Finding the pressure that sets the volume per atom of TaNb3N4 (R-3m)

We look for the pressure at which TaNb3N4 (R-3m) has a volume per atom of 10.406 Å³, within 0.007 Å³. The runs use PBEsol in VASP. Calculations exist for 0, 1.5, 3 and 4.5 GPa and for no other settings.

A first calculation at 0 GPa returns 10.497 Å³.

So far the result is too high. We know that pressure lowers the volume per atom. This points to 3 GPa, which gives 10.406 Å³. This lies within the tolerance of the target. The search took two runs.